### Locating a crystal of specified band gap among crystals of three elements

Which of 12 crystals of three elements has a band gap of 8.802 eV, within 0.200 eV? The band gap is calculated for one candidate at a time with CAM-B3LYP in VASP 6.6.1. Before these calculations, the structures were relaxed with r2SCAN.

For all candidates the mean atomic mass is available in advance:

| candidate | structure | mean atomic mass (u) |
|---|---|---|
| YAgSe2 | P3m1 | 88.7 |
| Zn2CdO3 | Cmc2_1 | 48.5 |
| BaTiO3 | P2_1/m | 46.6 |
| CdHg5Te6 | P31m | 156.7 |
| AlGa3P4 | P-43m | 45.0 |
| TiSnO3 | P2_1/m | 42.9 |
| YAgTe2 | P3m1 | 113.0 |
| PbTiO3 | P2_1/m | 60.6 |
| ZnCd2O3 | Cmc2_1 | 56.4 |
| SrTiO3 | P2_1/m | 36.7 |
| CuPN2 | I-42d | 30.6 |
| Cd5HgTe6 | P31m | 127.4 |

Earlier results for crystals of three elements show that those with a higher mean atomic mass mostly have a smaller band gap. This guides the choice of candidate.

For ZnCd2O3, the first candidate, the band gap comes out at 4.322 eV. The value lies below the target, so SrTiO3, whose mean atomic mass of 36.7 u is lower, is calculated next, giving 8.866 eV. As the value meets the target of 8.802 eV within the tolerance, the search ends with this crystal.